Searching crystals that contain gallium for a given minimum direct gap

So we have 12 crystals that contain gallium to pick from. Target minimum direct gap: 2.6 eV, tolerance 0.1 eV. Calculations are PBE in ABINIT, one crystal at a time. The table below shows the formation energy for each candidate. We have these from earlier calculations.

| candidate | structure | formation energy (eV/atom) |
|---|---|---|
| AgGaS2 | I-42d | −0.52 |
| LuGaO3 | P6_3/mmc | −2.66 |
| AlGaO3 | R32 | −2.36 |
| AlGaInAs3 | Cm | −0.33 |
| GaIn3P4 | P-43m | −0.27 |
| LiGaO2 | P3m1 | −1.82 |
| Ga5As4P | I-4 | −0.37 |
| Al3Ga4InN8 | Cm | −0.71 |
| ScGaO3 | R3c | −2.61 |
| Sc3Al3Ga2N8 | P3m1 | −1.20 |
| AlGa5As6 | C222 | −0.37 |
| Al4GaInN6 | P3m1 | −0.93 |

Here is a useful trend. Among crystals that contain gallium, when the formation energy is higher, the minimum direct gap is mostly smaller. Earlier results show this. We follow it. The first run is Ga5As4P, and it gives 0.4 eV. Too low. So next we want a lower formation energy. That's LiGaO2, at −1.82 eV/atom. It gives 0.8 eV. That's below the target. We go for a lower formation energy: LuGaO3, with −2.66 eV/atom. Result: 2.6 eV. So this is the crystal we were looking for.